## Selecting from crystals of four elements by maximum zone-centre phonon frequency without LO shift

This search covers 11 crystals of four elements. It seeks a maximum zone-centre phonon frequency without LO shift of 697.5 cm⁻¹ (tolerance 30.0 cm⁻¹) and calculates it with rev-vdW-DF2 in CP2K for one candidate at a time. Known volume per atom of the candidates, from earlier calculations, is listed below.

```
candidate    structure  volume per atom (Å³)
LiCSN              R3m                 20.09
Ag2PbBiI          P3m1                 32.35
InBSbN            P3m1                 17.94
ScNbBr2N2        P-6m2                 18.25
Rb2Sr2I3Cl3       Pmmm                 43.79
WMoTe3Se          P3m1                 25.22
WMoTe2S2         P-6m2                 21.81
K2Ca2BrCl5        Cmmm                 31.54
ScSbTeSe2          R3m                 27.56
Zn2AlAgTe4       I-42m                 30.47
GaGe2SbTe5         R3m                 30.26
```

Earlier results for crystals of four elements show that those with a larger volume per atom mostly have a lower maximum zone-centre phonon frequency without LO shift. This guides the choice here. GaGe2SbTe5 is run first and yields 186.6 cm⁻¹. Too low, so next is WMoTe2S2, with its smaller volume per atom (21.81 Å³). It comes out at 399.6 cm⁻¹. Too low. Next comes InBSbN, with a smaller volume per atom of 17.94 Å³, giving 823.7 cm⁻¹. A straight line through the last two results puts the target at a volume per atom of about 19.09 Å³. Of those left, ScNbBr2N2 comes nearest (18.25 Å³) and gives 713.5 cm⁻¹. This is the crystal the search was for, and no further candidate is checked.